# Searching crystals that contain caesium for a wanted density

Take 13 crystals that contain caesium. We look for a density of 7.40 g/cm³, with a tolerance of 0.20 g/cm³. We calculate one crystal after another with SCAN in VASP 6.6.1.

One thing is known in advance: the mean atomic mass. This table gives it for each candidate.

| candidate | structure | mean atomic mass (u) |
|---|---|---|
| CsGeI3 | cubic perovskite | 117 |
| CsPbCl3 | cubic perovskite | 89 |
| Cs2AgBiCl6 | Fm-3m | 80 |
| CsInCl3 | Fm-3m | 71 |
| CsMgF3 | cubic perovskite | 43 |
| CsHF2 | I4/mcm | 43 |
| CsAu3Te2 | P-3m1 | 163 |
| CsO2 | I4/mmm | 55 |
| CsLuCdSe3 | Cmcm | 110 |
| CsAu3Se2 | P-3m1 | 147 |
| CsCaCl3 | cubic perovskite | 56 |
| CsK3 | Fm-3m | 63 |
| CsAu3S2 | P-3m1 | 131 |

Here is a rule of thumb for crystals that contain caesium. When the mean atomic mass is higher, the density is mostly higher, too. Earlier results support this, and we use it to choose.

We start with CsLuCdSe3. The result is 5.88 g/cm³.

The value is below the target. Next comes a crystal with a higher mean atomic mass: CsAu3Se2, at 147 u. Its result is 7.94 g/cm³.

Use the last two results for a linear estimate. It gives a mean atomic mass near 137 u. The best match left is CsAu3S2, at 131 u, which gives 7.44 g/cm³.

This is close enough to 7.40 g/cm³. So this crystal is the one we wanted.